## Screening crystals of space group Fm-3m for a target formation energy

Our task is to find, among 8 crystals of space group Fm-3m, a crystal whose formation energy is -0.82 eV/atom, within 0.08 eV/atom. Each candidate is calculated in turn with PBEsol, using SIESTA. Earlier calculations give the following values of volume per atom for the candidates.

```
candidate	volume per atom (Å³)
CuPt7	14.631
Ba2TaFeO6	13.223
Ba2NiWSe6	24.357
TiMoPb2O6	12.413
SiF3	14.729
Sr2SnPbO6	14.575
K2AgSbBr6	33.707
Sr2TaAlO6	11.799
```

We let earlier results for crystals of space group Fm-3m guide the choice. In those, a larger volume per atom mostly came with a higher formation energy. The first candidate is Sr2SnPbO6, and its formation energy comes out as -1.95 eV/atom. The value lies below the target. Moving to a larger volume per atom, we calculate SiF3, whose volume per atom is 14.729 Å³, and get -2.56 eV/atom. Here the rule of thumb fails: the result for SiF3 moved away from the target. The volume per atom alone does not fix the outcome, and we keep searching. Since we are below the target, we choose a crystal with a larger volume per atom. Ba2NiWSe6, at 24.357 Å³, gives -0.85 eV/atom. The search is finished, since this crystal comes close enough to -0.82 eV/atom. It took three runs.